A crystal with a chosen minimum direct gap among crystals that contain zinc

The task is to find which of 14 crystals that contain zinc has a minimum direct gap of 1.04 eV, within 0.10 eV. The minimum direct gap is calculated for one candidate at a time, with GLLB-SC in GPAW. The structures used here come from an earlier relaxation with PBEsol.

Known values of the mean atomic mass for the candidates are these.

```
candidate    structure  mean atomic mass (u)
Zn3Cd2HgSe6       P3m1                 91.28
Zn2TeSe           P3m1                 84.33
MgZn2S3           P3m1                 41.87
CdZnS2            P3m1                 60.48
ZnSnN2          Pna2_1                 53.03
Ca2Zn2SeS3        P3m1                 48.26
Mg3ZnSi4As8         P1                 53.13
MgZn5S6           P3m1                 45.30
Zn3CdF8           C2/m                 38.38
ZnBeTeSe           R3m                 70.24
MgZnHg2S4         P3m1                 77.39
Mg2Zn2Te3Se         Pm                 80.14
CdZnS2           P-6m2                 60.48
MgZnSe2           R-3m                 61.91
```

Earlier results for crystals that contain zinc show a trend. Those with a higher mean atomic mass mostly have a smaller minimum direct gap. This guides the choice. The rule applies only to crystals that contain zinc.

The search starts with Zn3Cd2HgSe6. The result is 0.85 eV. Too low. The next pick is Zn2TeSe, whose mean atomic mass is lower, at 84.33 u. The result is 1.12 eV. That is the crystal looked for. No further candidates are needed.